# Target density of MgZn4O5 (R3m) and the corresponding biaxial strain in the (0001) plane

The task is to find the biaxial strain in the (0001) plane at which the density of MgZn4O5 (R3m) reaches 4.921 g/cm³, to within 0.010 g/cm³. Calculations with PBE in VASP are used to answer it. Calculations can only be run at the following settings: -1.5, 0, +1.5 and +3 %.

At +1.5 % the result is 4.829 g/cm³. With the current result too low, the search moves to 0 %, because stretching a crystal usually lowers its density. The new value is 4.919 g/cm³. This meets the target of 4.921 g/cm³ within tolerance. The search is complete after two runs.